This section seeks the biaxial strain in the (10-10) plane that brings the density of AlH3 (R-3c) to 1.504 g/cm³ within 0.006 g/cm³, using a series of PBEsol calculations in ABINIT. The set of settings at which calculations were possible is limited to -1, 0, +1 and +2 %.

At 0 %, the initial run yields 1.550 g/cm³. The search has so far produced a value that is too high. As stretching a crystal usually lowers its density, the next run is made at +2 %, which returns 1.494 g/cm³. The target falls between the values found at 0 % and +2 %. An intermediate setting, +1 %, is chosen next and gives 1.522 g/cm³. No available setting meets the target. The target of 1.504 g/cm³ lies between the results for the neighbouring settings +1 % and +2 %, yet neither result falls within the tolerance. The closer of the two is +2 %, with 1.494 g/cm³. Linear interpolation between them reaches the target at approximately +1.6 %.